Which of 9 films with (11-20) faces has a surface energy of 0.686 J/m², within 0.030 J/m²? We calculate the surface energy one candidate at a time with MACE-MPA-0+D3(BJ) in MACE 0.3.16. The table lists the mean nearest-neighbour distance of each candidate from earlier calculations.

```
candidate,crystal structure,film,mean nearest-neighbour distance (Å)
MgSnO3(11-20),R-3,10.5 Å,2.02
ZnHgSeS(11-20),R3m,6.1 Å,2.39
Ga4InP5(11-20),R3m,3.9 Å,2.33
Al3InSb3As(11-20),R3m,13.0 Å,2.58
LiNbO3(11-20),R3c,5.1 Å,1.88
LuGaO3(11-20),R3c,10.8 Å,1.94
AlInCdO4(11-20),R3m,8.4 Å,1.98
Al2PN(11-20),P3m1,5.2 Å,1.96
AlP(11-20),wurtzite,9.6 Å,2.32
```

For films with (11-20) faces, those with a larger mean nearest-neighbour distance mostly have a lower surface energy. We use this to choose the next candidate. The search begins with ZnHgSeS(11-20). The result is 0.466 J/m². Since the result is too low, the next candidate has a smaller mean nearest-neighbour distance: AlP(11-20), at 2.32 Å, giving 1.048 J/m². Fitting a straight line to the last two results points to about 2.36 Å in mean nearest-neighbour distance. Among those left, Ga4InP5(11-20) is nearest with 2.33 Å. Its result is 0.831 J/m². Across three runs, the search did not reach its goal. The data and the guiding rule place the wanted mean nearest-neighbour distance between 2.33 Å and 2.39 Å. There is no untried candidate in that interval. The nearest value was 0.831 J/m², for Ga4InP5(11-20).